At what pressure does the change in volume per atom of HfTaNb2N4 (P2/m) come to -2.102 %, within 0.100 %? To find out, we ran PBEsol calculations in SIESTA at several settings. The calculations can only be carried out at 2.5, 5, 7.5 and 10 GPa, so the answer has to come from among these settings.

Starting from 10 GPa, the result is -2.852 %.

The first run used the setting at the very end of the range, and its result came out too low. That leaves only the settings on one side of it, so the next run used 7.5 GPa, which gave -2.162 %.

The result is within the tolerance, which completes the search after two runs.